### Going through single layers for one with the wanted in-plane Young's modulus

We want a crystal with an in-plane Young's modulus of 85.2 N/m, within 3.0 N/m, from a list of 9 single layers. Method: MACE-MPA-0, program: MACE, one candidate per run.

The table below gives the mean nearest-neighbour distance of each candidate, taken from earlier calculations.

| candidate | mean nearest-neighbour distance (Å) |
|---|---|
| ZnCl2 | 2.505 |
| TiS2 | 2.436 |
| AlN | 1.804 |
| BiSbTe3 | 3.077 |
| Al4TeSeS2 | 2.395 |
| HfSe2 | 2.710 |
| Al2TeSe | 2.562 |
| HfSeO | 2.321 |
| FeCl3 | 2.410 |

In earlier results for single layers, those with a larger mean nearest-neighbour distance mostly showed a lower in-plane Young's modulus. So we lean on the mean nearest-neighbour distance when choosing.

ZnCl2 goes first and gives 14.5 N/m. Below target. Next is AlN, with a smaller mean nearest-neighbour distance (1.804 Å). Result: 104.7 N/m. The last result is above the target, so the search moves to a larger mean nearest-neighbour distance. HfSeO, with 2.321 Å, gives 89.2 N/m. From a straight line through the last two results, we'd want a mean nearest-neighbour distance near 2.454 Å. TiS2 comes nearest (2.436 Å) and gives 85.0 N/m. That settles it: this is the crystal we were looking for.